### A wanted volume per atom for BAs (zinc blende): finding the right share of B replaced by Al

At which share of B replaced by Al does the volume per atom of BAs (zinc blende) come to 15.9 Å³, within 0.5 Å³? This is found out here by a series of calculations with r2SCAN, carried out in GPAW. It should be kept in mind that runs are possible at 0, 25, 50, 75 and 100 % and at no other settings.

The search is started at 100 %, where 22.9 Å³ is obtained.

A value that is too high was found at the first setting, which lies at the edge of the available range. All remaining candidates are on one side of it. 75 % is therefore chosen, and the result is 20.5 Å³.

By a linear estimate through the last two points, about 27 % would be needed. The run is therefore made at 25 %, the nearest available setting, and gives 16.0 Å³.

This is within the tolerance, so the search is complete.

For reference, every run made so far is given below, in order.

```
share replaced (%)  volume per atom (Å³)
100                                 22.9
75                                  20.5
25                                  16.0
```